# Finding the biaxial strain in the (001) plane that sets the maximum zone-centre phonon frequency without LO shift of PdBi2 (I4/mmm)

Goal: find the biaxial strain in the (001) plane that gives PdBi2 (I4/mmm) a maximum zone-centre phonon frequency without LO shift of 110.24 cm⁻¹, to within 0.50 cm⁻¹. Each run is a PBE+D3(BJ) calculation in the unnamed code. Calculations exist for -2.4, -1.2, 0, +1.2 and +2.4 % and for no other settings.

First run: 0 %, giving 107.77 cm⁻¹. The value is too low, but the direction is not yet known. A second run at +1.2 % gives 104.92 cm⁻¹.

From the last two runs, a straight line hits the target at roughly -1.0 %. At -1.2 %, the closest setting, the result is 109.98 cm⁻¹. The result meets the tolerance. We stop here.